KBrO3 (R3m): solving for the biaxial strain in the (0001) plane at a wanted band gap

Calculations with r2SCAN in VASP were used to find the biaxial strain in the (0001) plane at which the band gap of KBrO3 (R3m) is 4.12 eV, within 0.01 eV. There are no runs outside 0, +1.2, +2.4 and +3.6 %, so intermediate settings cannot be checked.

A first run at 0 % yields 4.06 eV. Too low at the extreme setting means the remaining settings are all on one side. The next run uses +2.4 % and returns 4.18 eV. A straight-line estimate through the last two runs gives about +1.2 %. Running the nearest setting, +1.2 %, yields 4.12 eV. This meets the target within the tolerance. Total: three runs.